Our goal is a Young's modulus of 31 GPa, within 5 GPa, among 14 crystals that contain gallium. We compute the Young's modulus of one candidate after another with MACE-MPA-0+D3(BJ) in MACE. Earlier calculations give the mean nearest-neighbour distance of each candidate:

```
candidate	structure	mean nearest-neighbour distance (Å)
Ga2In6Te3Se5	Pm	2.647
GaP3O9	Cc	1.554
ScGa2N3	Imm2	1.972
GaB3PN3	Cm	1.547
Ga3In2As5	Cm	2.500
GaIn2Se2S	Cm	2.540
AlGaP2S8	C2	2.087
AlGa5SbAs5	P2	2.471
AlGa2AsP2	P3m1	2.368
Ga4AsP3	Amm2	2.369
Ga2In2Sb3As	Pm	2.638
GaIn3As4	Amm2	2.563
Y2GaInSe6	P-6m2	2.651
Y2GaInO6	R3	2.092
```

Earlier results for crystals that contain gallium show that those with a larger mean nearest-neighbour distance mostly have a lower Young's modulus. We use this to guide the choice.

Our first choice, Y2GaInO6, yields 159 GPa. The value is too high. Next comes Y2GaInSe6, whose mean nearest-neighbour distance of 2.651 Å is larger, and it gives 33 GPa. This crystal meets the requirement, and we end the search.